This part of the data set asks at which biaxial strain in the (001) plane the density of Ti3CoPd2Ge3 (Amm2) reaches 7.91 g/cm³, within 0.01 g/cm³. The answer comes from calculations with PBEsol in GPAW 26.7.0. Within this data set, results can only be looked up at -0.5, 0, +0.5 and +1 %.

The first setting tried is 0 %, and the result is 7.99 g/cm³. The value so far is too high. Since stretching a crystal usually lowers its density, the next run uses +0.5 %, which gives 7.95 g/cm³. A straight line through the last two runs reaches the target at about +1.00 %. The nearest available setting is +1 %, which gives 7.91 g/cm³. That lies close enough to the target of 7.91 g/cm³, so no further runs are needed.